Using PBE in VASP 6.6.1, I vary the strain along [001] under uniaxial stress until the band gap of TaAlO4 (Cmc2_1) is 3.094 eV to within 0.030 eV. My runs have to be done at one of -3, -1.5, 0, +1.5 and +3 %.

Run 1 at 0 %: 3.426 eV.
That is too high, and one run does not tell me which way to go, so I made a second run at -1.5 %. It gives 3.265 eV.
By a straight line through the last two results, the target lies at about -3.1 %. I ran the nearest setting, -3 %, and got 3.091 eV.
Close enough to 3.094 eV. Search done.